The substitution energy should be 1.8 eV, within 0.2 eV. Candidates: 14 cadmium-doped crystals, calculated in turn with PBEsol in the unnamed plane-wave code.

Known distances to the site's neighbours of the candidates, from earlier calculations:

| candidate | crystal structure | defect | mean distance to neighbours (Å) |
|---|---|---|---|
| Ga3AlAs4 | Pm-3m | Cd-doped, cell of 32 atoms | 2.7685 |
| Al3Cu | P4/mmm | Cd-doped, cell of 32 atoms | 2.9075 |
| MgIn7 | Fm-3m | Cd-doped, cell of 32 atoms | 3.2838 |
| AlCu | C2/m | Cd-doped, cell of 30 atoms | 2.7820 |
| LiNi2P2 | I4/mmm | Cd-doped, cell of 25 atoms | 2.9157 |
| Li2FeCoO4 | R-3m | Cd-doped, cell of 32 atoms | 2.2104 |
| CaYMg4 | F-43m | Cd-doped, cell of 24 atoms | 2.9848 |
| Nb2GaC | P6_3/mmc | Cd-doped, cell of 32 atoms | 3.0045 |
| Al2GaInP4 | R3m | Cd-doped, cell of 32 atoms | 2.4897 |
| SiO2 | rutile | Cd-doped, cell of 48 atoms | 2.0432 |
| Ga2S3 | P6_1 | Cd-doped, cell of 30 atoms | 2.5085 |
| GaCo | CsCl type | Cd-doped, cell of 32 atoms | 2.5563 |
| In3Au2Sn | R3m | Cd-doped, cell of 24 atoms | 2.8516 |
| AlGa2InO6 | Cm | Cd-doped, cell of 30 atoms | 2.1053 |

Earlier results for cadmium-doped crystals show that those with a larger distance to the site's neighbours mostly have a lower substitution energy. This guides the choice of the next candidate. First candidate: Cd-doped AlGa2InO6, substitution energy 4.4 eV. Above target. Next is Cd-doped Al2GaInP4, with a larger distance to the site's neighbours of 2.4897 Å: 1.8 eV. That is within the tolerance around the target of 1.8 eV, so this crystal is the answer. The search took two runs.